Tuning the band gap of BPO4 (I-4) by biaxial strain in the (110) plane

Goal: the biaxial strain in the (110) plane at which the band gap of BPO4 (I-4) reaches 7.296 eV, within 0.006 eV. Calculations use PBEsol in Quantum ESPRESSO 7.5. Calculations can be done for 0, +0.5, +1 and +1.5 % and for no other settings.

At +1 %, the first calculation gives 7.258 eV. The value lies below the target. A second run at +1.5 % should show the direction. It gives 7.217 eV.

The last two points on a straight line give about +0.54 % for the target. The run goes to +0.5 %, the nearest option, and gives 7.297 eV. This is close enough. The search is complete after three runs.